Calculations with PBEsol in GPAW are used to find the biaxial strain in the (100) plane at which MnWO4 (P2/c) attains a mean nearest-neighbour distance of 1.8973 Å, to within 0.0006 Å. Calculations are available only at the settings 0, +1.5, +3 and +4.5 %.

A first calculation at 0 % yields 1.8888 Å. Physical reasoning fixes the next step. The present value is too low, and stretching a crystal usually moves its atoms apart, so the search continues with +3 %, giving 1.8974 Å.

The result therefore matches the target of 1.8973 Å within the tolerance, and no further runs are needed. An interpolation between the runs gives about +2.97 % for a value of precisely 1.8973 Å.